# Finding a given maximum zone-centre phonon frequency without LO shift within crystals that contain indium

One at a time, 10 crystals that contain indium are calculated with SevenNet-0 in SevenNet 0.13.0 until one reaches a maximum zone-centre phonon frequency without LO shift of 105 cm⁻¹, within 20 cm⁻¹.

Earlier calculations give the volume per atom of each candidate:

| candidate | structure | volume per atom (Å³) |
|---|---|---|
| ScAl2InN4 | P-42m | 12.9 |
| Ga3InSb2As2 | Cmm2 | 28.3 |
| AlIn3O6 | R3 | 12.0 |
| ScZnInO4 | R3m | 13.1 |
| BaSrIn2O5 | Cc | 16.9 |
| In7Ag4Sb | R3m | 25.7 |
| LiIn3Fe6Sb3 | P-6m2 | 16.9 |
| InAg2Ge | P4/mmm | 19.9 |
| InNi2AuBi | P3m1 | 18.9 |
| AlInSe3 | P6_3/mmc | 25.0 |

For crystals that contain indium, earlier results show volume per atom and maximum zone-centre phonon frequency without LO shift mostly moving in opposite directions. A larger volume per atom therefore points to a lower maximum zone-centre phonon frequency without LO shift.

1. The first run, on LiIn3Fe6Sb3, yields 283 cm⁻¹.
2. The value exceeds the target, which points to a larger volume per atom. InNi2AuBi, with 18.9 Å³, gives 169 cm⁻¹.
3. Drawing a straight line through the two latest points gives a volume per atom near 20.0 Å³, so InAg2Ge (19.9 Å³) is next. It gives 119 cm⁻¹.

The search ends here. This crystal meets the target of 105 cm⁻¹.